Calculations with PBE in VASP search 8 crystals of space group Pm-3n for an elastic constant C44 of 44 GPa, within 1 GPa. One candidate is calculated at a time. The following table shows the formation energy for each candidate, taken from earlier calculations.

| candidate | formation energy (eV/atom) |
|---|---|
| Ta3Sb | -0.09 |
| Ta3Au | -0.04 |
| Nb3Pt | -0.42 |
| Nb3Si | -0.38 |
| TiMo3 | 0.00 |
| Nb3Sb | -0.29 |
| Nb3Au | -0.11 |
| Mo3Si | -0.32 |

Among crystals of space group Pm-3n, a higher formation energy mostly goes with a lower elastic constant C44, according to earlier results. The search made use of this.

1. First, Nb3Si is tried. It gives an elastic constant C44 of 71 GPa.
2. This lies above the target. A higher formation energy is needed. Nb3Au has -0.11 eV/atom and gives 44 GPa.

This crystal is the one sought. The search needed two runs in total.